We ask at which biaxial strain in the (001) plane the mean nearest-neighbour distance of W2Se3S (P2/m) reaches 2.4811 Å, within 0.0010 Å, and answer this with GFN1-xTB calculations in tblite. Runs are available at -1, 0, +1 and +2 % and at no other settings.

Our first calculation was done at 0 %. It yields 2.4674 Å. The value so far is too low. Since stretching a crystal usually moves its atoms apart, the next run moved to +2 %, which gave 2.4808 Å. That result lies within the tolerance, and no further runs were needed. The search took two runs in total.